### Volume per atom of Ca2LaPC (P4mm) as a function of biaxial strain in the (001) plane

For Ca2LaPC (P4mm), the aim is a volume per atom of 25.240 Å³ within 0.030 Å³, reached by varying the biaxial strain in the (001) plane. The runs use r2SCAN in VASP 6.6.1. Runs can be carried out at -1.5, -0.75, 0, +0.75 and +1.5 %, and at no other setting.

The opening run is made at 0 % and gives 25.623 Å³.

It is known that stretching a crystal usually gives it more volume. As the result so far is too high, the search moves to -1.5 %, where the value is 25.254 Å³. This value lies within the tolerance of the target, so the search stops here.